## Screening crystals of space group Imm2 for a target maximum atomic spin moment

The maximum atomic spin moment is to be calculated, candidate by candidate, for 10 crystals of space group Imm2 until one matches 2.9 μB within 0.1 μB. All runs use r2SCAN in the unnamed plane-wave code. The crystal structures were relaxed beforehand with PBEsol. Earlier calculations give the density of states near the Fermi level of each candidate:

| candidate | DOS within 0.2 eV of the Fermi level (states/eV per atom) |
|---|---|
| FeCoTe2 | 0.59 |
| Zn2CuO3 | 0.45 |
| FeCoNi | 0.80 |
| Mn3FeNiPd3 | 0.48 |
| LaSmPt2Rh2 | 0.93 |
| KLaCrO3 | 0.15 |
| KCrBiO3 | 0.27 |
| VSi4C5 | 0.22 |
| KCrSbO3 | 0.26 |
| MnFe2Co2 | 0.90 |

The choice of the next candidate follows a trend seen in earlier results for crystals of space group Imm2: a higher density of states near the Fermi level mostly accompanies a larger maximum atomic spin moment.

The first candidate is LaSmPt2Rh2, with a maximum atomic spin moment of 5.6 μB.

Too high: the next candidate needs a lower density of states near the Fermi level. Zn2CuO3, at 0.45 states/eV per atom, yields 0.6 μB.

Linear estimation gives a density of states near the Fermi level of about 0.67 states/eV per atom for the target. Among the candidates left, FeCoTe2 lies nearest at 0.59 states/eV per atom, and its result is 2.3 μB.

The result falls short of the target. We turn to FeCoNi, whose density of states near the Fermi level is higher at 0.80 states/eV per atom, and obtain 2.9 μB.

After four runs, this crystal is identified as the one sought.